The question is which biaxial strain in the (100) plane brings the volume per atom of CaFeSi2O6 (C2/c) to 10.91 Å³ within 0.03 Å³. I calculate this with PBEsol in Quantum ESPRESSO. Runs were possible only at -2, -1, 0, +1 and +2 %, so the answer is limited to these settings.

At 0 %, the first result is 11.03 Å³. The last result was too high. Since stretching a crystal usually gives it more volume, the target lies toward -1 %, and that run gave 10.90 Å³. It meets the target of 10.91 Å³ within the tolerance, so I made no further runs.